Matching a target maximum zone-centre phonon frequency without LO shift within a set of crystals that contain germanium

We search 9 crystals that contain germanium for a maximum zone-centre phonon frequency without LO shift of 282.1 cm⁻¹, within 9.0 cm⁻¹, and calculate the maximum zone-centre phonon frequency without LO shift for one candidate at a time with rSCAN in GPAW. The table below lists the mean nearest-neighbour distance for each candidate, taken from earlier calculations.

| candidate | mean nearest-neighbour distance (Å) |
|---|---|
| SiGe (Pmma) | 2.387 |
| TiNiGe (half-Heusler) | 2.430 |
| GeTe (R3m) | 2.808 |
| GePb (zinc blende) | 2.746 |
| Si3Ge5 (P-43m) | 2.413 |
| TiPdGe (half-Heusler) | 2.560 |
| HfPdGe (half-Heusler) | 2.639 |
| SiGe (wurtzite) | 2.400 |
| PtGe (zinc blende) | 2.410 |

Earlier results for crystals that contain germanium show that those with a larger mean nearest-neighbour distance mostly have a lower maximum zone-centre phonon frequency without LO shift. I use this to guide the choice.

We begin the search with GeTe. Its maximum zone-centre phonon frequency without LO shift comes out as 161.0 cm⁻¹. This is below the target, so we pick a crystal with a smaller mean nearest-neighbour distance next: HfPdGe, with a mean nearest-neighbour distance of 2.639 Å. It gives 204.5 cm⁻¹. Since the last value is too low, the next candidate is TiPdGe, with a smaller mean nearest-neighbour distance of 2.560 Å. We obtain 249.7 cm⁻¹. Because the result is too low, we move to a smaller mean nearest-neighbour distance and choose TiNiGe (2.430 Å). Its result is 288.3 cm⁻¹. This matches 282.1 cm⁻¹ within the tolerance, so the search ends here after four runs.